**Adjusting the shear strain between [110] and [001] to obtain a chosen band gap for InP (zinc blende)**

This part of the report searches for the shear strain between [110] and [001] that gives InP (zinc blende) a band gap of 0.44 eV, within 0.01 eV, based on calculations with PBE in VASP. Only the settings 0, +1.2, +2.4 and +3.6 % were available for the runs.

Starting at +3.6 %, the calculation returns 0.33 eV. A value below the target was obtained in the first run, which used a setting at one end of the range. The search is therefore continued on the one remaining side, with +1.2 %. The result is 0.41 eV.

A linear estimate from the last two runs puts the target near +0.3 %, so I chose the nearest available setting, 0 %, where the result is 0.44 eV. This meets the target of 0.44 eV within the tolerance, which brought the search to an end.